Finding the biaxial strain in the (001) plane that gives Na2MgZnAs2 (P-4m2) a chosen in-plane stress

For Na2MgZnAs2 (P-4m2), the question is at which biaxial strain in the (001) plane the in-plane stress reaches −2.3 GPa, within 0.2 GPa. Calculations with LDA in SIESTA answer it one run at a time. It helps to keep in mind that the calculations cover just -2, -1, +1 and +2 %, and nothing beyond these settings.

The search opens at −1 %, with a result of −1.0 GPa. It is known that more stretching needs more tensile stress. Because the result obtained so far is too high, the next run uses −2 %, and it yields −2.2 GPa. The target of −2.3 GPa has now been reached closely enough, and the search finishes after two runs.